# Target birefringence for SrTe (rock salt): search over biaxial strain in the (111) plane

The question for SrTe (rock salt) is which biaxial strain in the (111) plane gives a birefringence of 0.023 within 0.001. Runs with r2SCAN in the unnamed plane-wave code settle it. Structures used here come from earlier relaxations with PBEsol. The available runs cover -3.6, -2.4, -1.2 and 0 % and no other settings.

The first run, at -2.4 %, gives 0.015. This is too low, and one run does not show which way to go. A second run at 0 % gives 0.000. A linear estimate from the last two runs puts the target near -3.7 %. We run at -3.6 %, the closest available setting, and obtain 0.023. With this, the target is met and the search is complete.